## Be2C (Fm-3m): choice of biaxial strain in the plane normal to [001] for a target shortest interatomic distance

For Be2C (Fm-3m), the biaxial strain in the plane normal to [001] is varied until the shortest interatomic distance comes within 0.002 Å of 1.856 Å. All runs use PBE in the unnamed plane-wave code. Calculations can be run at -3, -1.5, -1, -0.5, 0, +0.5, +1, +1.5, +2, +2.5 and +3 % and at no other settings.

The search starts at −3 %. The result there is 1.838 Å. The last result was too low. The choice of the next setting follows from the fact that stretching a crystal usually moves its atoms apart. That setting is +0.5 %. It yields 1.880 Å. A straight line through the last two runs reaches the target at about −1.50 %. The nearest available setting is −1.5 %. It gives 1.856 Å. This is within the tolerance of the target. The search ends.